Problem: at which pressure does the density of La2YTaO7 (Cmmm) reach 7.132 g/cm³, to within 0.020 g/cm³? We answer this with PBEsol calculations in VASP 6.6.1. Keep in mind that calculations are available only at 0, 2.5, 5, 7.5 and 10 GPa, so the answer has to be one of these settings.

Starting at 0 GPa, we find 6.900 g/cm³.

So far the result is too low. Recall that pressure raises the density. Following that, we try 5 GPa next and obtain 7.139 g/cm³.

The target is met within the tolerance, and the search is complete.

The exact target of 7.132 g/cm³ would lie at about 4.85 GPa, according to an interpolation between the runs.